**Strain along [010] under uniaxial stress and the Fermi velocity of TaGa (Cmmm): locating a target value**

Find the strain along [010] under uniaxial stress for which the Fermi velocity of TaGa (Cmmm) equals 5.38 ×10⁵ m/s, within 0.02 ×10⁵ m/s. The calculations use PBE and run in GPAW. Only the following settings can be computed: -3, -1.5, 0, +1.5 and +3 %.

Start with 0 %. The calculation returns 5.50 ×10⁵ m/s. We are too high, but one run cannot show the way. The next run is at -1.5 %. It gives 5.68 ×10⁵ m/s.

By a linear estimate, the target is reached at about +1.0 %. We take +1.5 %, the nearest setting. The run gives 5.38 ×10⁵ m/s. This meets the target of 5.38 ×10⁵ m/s within the tolerance. The search took three runs.